Our aim is a crystal with a minimum direct gap of 1.8 eV, within 0.1 eV, among 10 crystals that contain germanium. We calculate candidates one after the other with PBE in CP2K 2026.2. These calculations start from structures that we relax beforehand with PBEsol. For every candidate, the mean atomic mass is known in advance. The table lists it.

| candidate | structure | mean atomic mass (u) |
|---|---|---|
| SiGeO4 | P321 | 27.45 |
| Li8SiGeO8 | Amm2 | 15.79 |
| MgZnGe2O6 | R3 | 33.09 |
| Ge3Sn3N8 | P-6 | 49.01 |
| Si3Ge | Pmm2 | 39.22 |
| ZnGeN2 | Pna2_1 | 41.51 |
| Zn2SiGeN4 | Pc | 35.94 |
| GeSn3O8 | I-42m | 46.40 |
| HfSiGe2O8 | Cmmm | 39.99 |
| Ge4SnTe4Se | R3m | 99.86 |

Earlier results for crystals that contain germanium show that those with a higher mean atomic mass mostly have a smaller minimum direct gap, and this guides the choice.

For Zn2SiGeN4, the first candidate, we get 2.7 eV. We are above the target and move to a higher mean atomic mass: Ge3Sn3N8, at 49.01 u, yields 0.9 eV. By linear estimate from the last two results, the target lies near a mean atomic mass of 42.48 u. The closest remaining candidate, ZnGeN2 at 41.51 u, gives 2.0 eV. The last value lies above the target, so the next candidate needs a higher mean atomic mass. We choose GeSn3O8 (46.40 u), which gives 1.0 eV. After four runs, the search stops here. The results point to a mean atomic mass between 41.51 u and 46.40 u for the wanted crystal, yet no untried candidate lies in that interval. The nearest value comes from ZnGeN2, with 2.0 eV.